### Searching films with (110) faces for a chosen minimum direct gap

One by one, 10 films with (110) faces are calculated with r2SCAN in the unnamed plane-wave code, with the goal of finding a minimum direct gap of 0.89 eV within 0.10 eV. For each candidate, the table below lists the mean nearest-neighbour distance obtained in earlier calculations.

| candidate | crystal structure | film | mean nearest-neighbour distance (Å) |
|---|---|---|---|
| In2SbAs(110) | I-42d | 11.2 Å | 2.68 |
| Li5Zn7In2P7(110) | – | 14 Å, In at the surface | 2.48 |
| ZnCN2(110) | I-42d | 15.5 Å | 1.40 |
| ZnS(110) | zinc blende | 7.7 Å | 2.27 |
| Mg5Zn5Te6S4(110) | – | 11 Å, S at the surface | 2.49 |
| HfCu2Se3(110) | C2/m | 3.7 Å | 2.36 |
| YSc2N3(110) | I4/mmm | 4.6 Å | 2.17 |
| InAgS2(110) | Pna2_1 | 10.6 Å | 2.43 |
| YTaO4(110) | C2/c | 14.2 Å | 1.96 |
| HfO2(110) | Pca2_1 | 7.2 Å | 2.02 |

Among films with (110) faces, a larger mean nearest-neighbour distance has mostly gone together with a smaller minimum direct gap in earlier results, and the search makes use of this.

For ZnCN2(110), the first candidate, the calculated minimum direct gap is 3.83 eV.

This is too high, so a crystal with a larger mean nearest-neighbour distance is chosen next: HfO2(110), with a mean nearest-neighbour distance of 2.02 Å. It gives 4.52 eV.

For HfO2(110), the value moved the wrong way despite its mean nearest-neighbour distance, which shows that other factors play a part. The search goes on. Being above the target, this result leads us to In2SbAs(110), which has a larger mean nearest-neighbour distance of 2.68 Å. The calculation returns 0.91 eV.

The search thus ends with this crystal, which matches the target of 0.89 eV within the tolerance. In total it took three runs.